The search covers 14 crystals that contain aluminium and looks for an effective electron mass of 0.777 mₑ ± 0.030 mₑ. Each candidate gets its own r2SCAN+D3(BJ) calculation in the unnamed code. The crystal structures come from an earlier relaxation with r2SCAN. Each candidate already has a calculated band gap. The values are these:

| candidate | structure | band gap (eV) |
|---|---|---|
| Al2GaInO6 | Cm | 3.215 |
| AlIn3AsP3 | Cm | 1.388 |
| Mg3Al2SnO8 | Cm | 3.665 |
| LaYAl2O6 | Imm2 | 4.671 |
| YScAlGaN4 | Pm | 2.234 |
| Al2Cd3SnO8 | Cm | 1.398 |
| Al3InO6 | R-3 | 4.560 |
| Zn3Al2SnO8 | Cm | 2.347 |
| Sc3AlGa2N6 | Cm | 2.630 |
| Al4Ga2As3P2N | Cm | 0.357 |
| AlGa3P2N2 | Cm | 0.717 |
| NbAl2SbO8 | Cm | 3.759 |
| Al6As3P2N | Cm | 0.741 |
| LuYAl2O6 | Imm2 | 5.133 |

For crystals that contain aluminium, earlier results link a larger band gap to a larger effective electron mass in most cases. The search uses this to pick candidates.

1. The candidate NbAl2SbO8 goes first and gives 0.635 mₑ.
2. The result stays under the target. The next candidate, LaYAl2O6, has a larger band gap (4.671 eV) and gives 0.778 mₑ.

This crystal is the one the search looks for, and the search ends after two runs.